For W3MoS8 (Pmm2), the question is what biaxial strain in the (010) plane gives a mean nearest-neighbour distance of 2.397 Å, within 0.001 Å. Runs at different settings were calculated in VASP with PBE+D3(BJ). Calculations can only be carried out at the following settings: -3.6, -2.4, -1.2 and 0 %.

At 0 %, the first calculation gives 2.404 Å. Because stretching a crystal usually moves its atoms apart, and the value at this point is too high, it makes sense to move to -1.2 %. This run gave 2.397 Å. This meets the target of 2.397 Å within the tolerance, and the search ends.